Search over share of Sr replaced by Ca for Sr2InPd2 (C2/c). Goal: lattice parameter b = 5.915 Å within 0.020 Å. Runs: SevenNet-0, SevenNet 0.13.0. Runs are available only at 0, 25, 50, 75 and 100 %.

Initial setting 0 %, result 6.084 Å.

Result of the first run is above the target. That run already sat at the limit of the range, so the search can only move one way. 50 % gives 5.925 Å.

That meets the tolerance. No further runs needed.